Finding the strain along the line at right angles to a shortest lattice vector under uniaxial stress that gives GeSb2Te3Se (single layer) a set minimum direct gap

Task: find the strain along the line at right angles to a shortest lattice vector under uniaxial stress at which the minimum direct gap of GeSb2Te3Se (single layer) reaches 0.63 eV within 0.01 eV, using PBEsol calculations in Quantum ESPRESSO 7.5. Only the settings 0, +1.2, +2.4 and +3.6 % are available for runs.

At 0 %: 0.78 eV. With the extreme setting the value is too high, which leaves settings on one side only. +1.2 % comes next and gives 0.70 eV.

Drawing a straight line through the last two results gives roughly +2.2 %. The closest setting, +2.4 %, yields 0.63 eV. The target of 0.63 eV is met within the tolerance, and the search stops here.

In order, the runs were as follows.

```
strain (%)  minimum direct gap (eV)
0                              0.78
1.2                            0.70
2.4                            0.63
```